### Screening films that contain aluminium for a target electron affinity

Among 8 films that contain aluminium, the search is for one with an electron affinity of 4.108 eV within 0.010 eV, using LDA calculations in CP2K 2026.2, one candidate at a time. All calculations start from structures previously relaxed with PBE. The table below lists the band gap for each candidate, taken from earlier calculations.

| candidate | crystal structure | film | band gap (eV) |
|---|---|---|---|
| Al2O3(100) | Pbcn | 10.6 Å | 3.95 |
| Al2Ga3Sb5(11-20) | R3m | 8.8 Å | 0.69 |
| AlInO3(11-20) | R3c | 5.2 Å | 1.37 |
| Al2SbP(11-20) | R3m | 8.3 Å | 0.93 |
| AlGaInBSb4(010) | Cm | 10.7 Å | 0.61 |
| LaAl2BiO6(100) | I-42m | 10.7 Å | 2.35 |
| GaAlN2(11-20) | P3m1 | 4.8 Å | 1.49 |
| AlIn2AsP2(11-20) | P3m1 | 8.3 Å | 1.31 |

Among films that contain aluminium, a larger band gap has mostly gone with a smaller electron affinity in earlier results. The choice of candidates follows this trend.

1. For Al2O3(100), the first candidate, the electron affinity comes out as 2.443 eV.
2. The value lies below the target, so the search turns to a smaller band gap and takes GaAlN2(11-20), at 1.49 eV. This gives 4.249 eV.
3. The value lies above the target, so the search turns to a larger band gap and takes LaAl2BiO6(100), at 2.35 eV. This gives 4.067 eV.

After three runs, the screen ends without a match. Going by the results so far and the rule that guided the search, the wanted crystal should have a band gap between 1.49 eV and 2.35 eV, yet none of the untried candidates falls in that range. The closest result was that of LaAl2BiO6(100), with 4.067 eV.